The question is which pressure brings the minimum direct gap of NaLiNb2O6 (R3) to 3.284 eV, within 0.005 eV. Calculations with PBE in GPAW answer it. Structure relaxation used a different method: PBEsol. The available settings are 0, 1.5, 3, 4.5 and 6 GPa. No others can be run.

The search starts at 0 GPa. The result is 3.191 eV.

The first setting lay at the edge of the range. The resulting value was too low. The search could only continue in one direction. It continued with 3 GPa. The value there is 3.232 eV.

Fitting a straight line to the last two points puts the target at about 6.8 GPa. The run at 6 GPa, the nearest option, gives 3.281 eV.

The value falls inside the tolerance. The search took three runs in all.